Choice of strain along [111] under uniaxial stress for a target volume per atom in CdO (rock salt)

Task: find the strain along [111] under uniaxial stress that brings the volume per atom of CdO (rock salt) to 13.104 Å³ (tolerance 0.007 Å³). Method: PET-MAD-S 1.6, program: UPET. Only the following settings are available for calculation: 0, +0.8, +1.6 and +2.4 %.

First run: 0 %, result 13.012 Å³. The value so far is too low. Since stretching a crystal usually gives it more volume, the next run uses +0.8 %. It gives 13.047 Å³. A line through the last two points meets the target at about +2.10 %. The run at +2.4 %, the nearest setting, yields 13.118 Å³. Since the target falls between the values at +0.8 % and +2.4 %, the run at +1.6 % comes next. The result is 13.082 Å³. Between +1.6 % and +2.4 % there is no further setting, and the target 13.104 Å³ falls between their results. Neither is within the tolerance. The best available setting is +2.4 %, which gives 13.118 Å³. Interpolating linearly gives an estimate of about +2.09 %.